Runs with PET-OMat-S in UPET 0.3.1 determine at which biaxial strain in the (001) plane the density of FeCoCuPd (Pmmm) equals 9.08 g/cm³, within 0.03 g/cm³. The search is limited to the settings -3, -1.5, 0, +1.5 and +3 %.

The first run, at -3 %, gives 9.68 g/cm³.

The current result is too high, and stretching a crystal usually lowers its density. The next run therefore uses 0 % and yields 9.36 g/cm³.

A linear estimate from the last two runs puts the target near +2.6 %. We run at +3 %, the closest available setting, and obtain 9.10 g/cm³.

With the result inside the tolerance around the target of 9.08 g/cm³, the search finishes after three runs.